Searching crystals that contain germanium for a chosen density of states near the Fermi level

The question is which of 9 crystals that contain germanium reaches a density of states near the Fermi level of 0.12 states/eV per atom, to within 0.01 states/eV per atom. Each candidate is calculated separately with rMS-RPBEl, using VASP.

Each candidate's mean nearest-neighbour distance is known from earlier calculations. The values are:

```
candidate,structure,mean nearest-neighbour distance (Å)
Be2Ge,antifluorite,2.33
GeSn2,fluorite,2.99
SrCuAuGe2,I-4m2,2.72
ZnGeH6,R-3,1.70
HgGeH6,Fm-3m,1.74
Si4GeC3,P-43m,2.00
GeSn3,I-42d,2.89
Cu2Ge,antifluorite,2.44
SrCuAgGe2,I-4m2,2.73
```

Earlier results for crystals that contain germanium show that those with a larger mean nearest-neighbour distance mostly have a higher density of states near the Fermi level. This rule guides the choice of the next candidate.

The first calculation is for GeSn2 and gives 0.40 states/eV per atom. The value exceeds the target, so a crystal with a smaller mean nearest-neighbour distance comes next. For Si4GeC3, with 2.00 Å, the result is 0.14 states/eV per atom. Too high. Following the rule of thumb, we pick HgGeH6, with a smaller mean nearest-neighbour distance of 1.74 Å. The result is 0.13 states/eV per atom. This result is within the tolerance, so this is the crystal being sought.